### Finding the biaxial strain in the (0001) plane that gives Zr (hcp) a wanted density

The aim is to find the biaxial strain in the (0001) plane at which Zr (hcp) has a density of 6.407 g/cm³, to within 0.010 g/cm³. Runs are made with EAM in LAMMPS. The available settings are -1, 0, +1 and +2 %. Runs at other values are not possible.

A first calculation at 0 % gives 6.473 g/cm³.
So far the result is too high. From physics we know that stretching a crystal usually lowers its density. Following that, the next run is at +2 %, which gives 6.342 g/cm³.
From the last two results, a straight line meets the target at roughly +1.0 %. The run at +1 %, the closest available, gives 6.404 g/cm³.
The result falls within the tolerance. No further runs are needed.

All runs from this search are collected below in the order they were carried out.

```
strain (%),density (g/cm³)
0,6.473
2,6.342
1,6.404
```